Goal: the pressure where Mg4ZnCdO6 (P2/m)'s mean nearest-neighbour distance comes to 2.075 Å, within 0.003 Å. Calculations are done with SevenNet-0+D3(BJ) in SevenNet. Runs are possible only at 0, 4, 8, 12 and 16 GPa.

We begin at 0 GPa and get 2.121 Å. So far the value is too high. Since pressure usually brings the atoms closer together, we move to 4 GPa. The result is 2.104 Å.

A linear estimate from the last two runs gives about 10.8 GPa. The closest setting we can use is 12 GPa. The result is 2.074 Å. The value lies within the tolerance, so we stop.